The task: find, among 14 crystals that contain indium, one with a mean nearest-neighbour distance of 2.0173 Å, to within 0.0400 Å. Each candidate is calculated separately with MACE-MPA-0 in MACE 0.3.16. For every candidate, we already know the mean atomic mass:

| candidate | mean atomic mass (u) |
|---|---|
| InNiSn2 (P-6m2) | 102.73 |
| Mg2AlInP2O10 (P2_1) | 25.77 |
| AlGa2InSbAs3 (Cm) | 78.47 |
| Mg4InSb (R-3m) | 55.63 |
| InFe3Rh4 (Pmmm) | 86.75 |
| AlGaIn2O6 (Pm) | 42.23 |
| In2AsP (Cm) | 83.88 |
| InSn (Imma) | 116.76 |
| AlGa2InAs2N2 (Pm) | 57.39 |
| Sc2InCu3O6 (C2/m) | 40.95 |
| Al3Ga4InSb8 (P3m1) | 90.55 |
| Mn2In8CuAg (P422) | 99.99 |
| TiIn (R-3m) | 81.34 |
| InSbS2O2 (Cmmm) | 55.45 |

Earlier results for crystals that contain indium give a useful rule. A higher mean atomic mass mostly comes with a larger mean nearest-neighbour distance. So the mean atomic mass guides the choice.

The first candidate is InSn. Its mean nearest-neighbour distance comes out at 3.3769 Å.

Above the target. Next candidate: Sc2InCu3O6, with a lower mean atomic mass of 40.95 u. Result: 1.9261 Å.

A straight line through the last two results reaches the target at a mean atomic mass near 45.72 u. The closest candidate still left is AlGaIn2O6 (42.23 u), which gives 1.9709 Å.

This is too low. So the next crystal should have a higher mean atomic mass. We take InSbS2O2, with mean atomic mass 55.45 u. It gives 2.2217 Å.

The search ends here without a match. The results so far and the search rule place the wanted mean atomic mass between 42.23 u and 55.45 u. No untried candidate falls in that range. The closest result is that of AlGaIn2O6, at 1.9709 Å.